In this section I look among 10 crystals of space group P-4m2 that contain phosphorus for one whose Debye temperature is 280.3 K, to within 6.0 K. Each candidate was calculated in turn with MACE-MPA-0, using MACE 0.3.16. The table below gives the mean nearest-neighbour distance for each candidate, as obtained in earlier calculations.

```
candidate	mean nearest-neighbour distance (Å)
AlBP2	2.111
Al2SbP	2.475
AlInP2	2.445
AlIn5P6	2.540
Ga2SbP	2.480
Al2Ga2Sb3P	2.587
ZnSiP2	2.316
InBP2	2.180
Al2AsP	2.409
In4SbAsP2	2.646
```

For crystals of space group P-4m2 that contain phosphorus, previous results indicate that the Debye temperature is mostly lower when the mean nearest-neighbour distance is larger. This tells me which candidate to take next.

I began with AlIn5P6, for which the Debye temperature comes out as 304.7 K.

Since the value exceeds the target, the next candidate should have a larger mean nearest-neighbour distance. I chose Al2Ga2Sb3P (2.587 Å) and obtained 277.4 K.

The search is over: this is the crystal that meets the target of 280.3 K.